Which of the crystals that contain arsenic has the minimum direct gap we are after

Here is the search for a minimum direct gap of 2.6 eV, within 0.1 eV, among 10 crystals that contain arsenic. Each candidate was calculated in turn with HSE06@PBE in GPAW. These calculations start from structures that had already been relaxed with PBE. Each candidate's mean atomic mass was known in advance:

| candidate | mean atomic mass (u) |
|---|---|
| LiAsO2 (R-3m) | 28.5 |
| Na4Zn4AsP3 (P-43m) | 43.4 |
| Al3GaIn2As6 (Cm) | 69.2 |
| AlInAsP (R3m) | 61.9 |
| Al2InAs3 (P3m1) | 65.6 |
| KAs4ClO6 (P6/mmm) | 39.2 |
| Al4In4Sb3AsP4 (R3m) | 70.7 |
| Ga6AsP5 (P3m1) | 54.0 |
| Ga3AlAs4 (Amm2) | 67.0 |
| K5Sr2As3 (I4/mmm) | 59.5 |

Earlier results for crystals that contain arsenic show that those with a higher mean atomic mass mostly have a smaller minimum direct gap, so I used that to guide the choice.

Ga6AsP5 came first and gave 1.7 eV. To bring the value up, I chose Na4Zn4AsP3, with a lower mean atomic mass of 43.4 u, and it gave 1.0 eV. Against the rule of thumb, Na4Zn4AsP3 took the result further from the target, which shows that the mean atomic mass isn't all that matters. With the result too low, LiAsO2 came next because of its lower mean atomic mass (28.5 u). It gave 2.7 eV. That matches the target of 2.6 eV, so the search among the crystals ended here after three runs.